## Which biaxial strain in the (10-10) plane gives BiFeO3 (R3c) the volume per atom we want

At what biaxial strain in the (10-10) plane does BiFeO3 (R3c) reach a volume per atom of 12.38 Å³, to within 0.03 Å³? I run r2SCAN+rVV10 calculations in the unnamed code to answer that. Keep in mind that the setup allows -2, -1, 0, +1 and +2 % and nothing else.

I start at +2 % and get 12.53 Å³. At this point the result is too high, and stretching a crystal usually gives it more volume. That points to 0 %, and the run there gives 12.25 Å³.

The linear estimate from the last two runs puts the target at about +0.9 %. At +1 %, the closest setting I can use, the value is 12.38 Å³. It falls within the tolerance, which ends the search after three runs.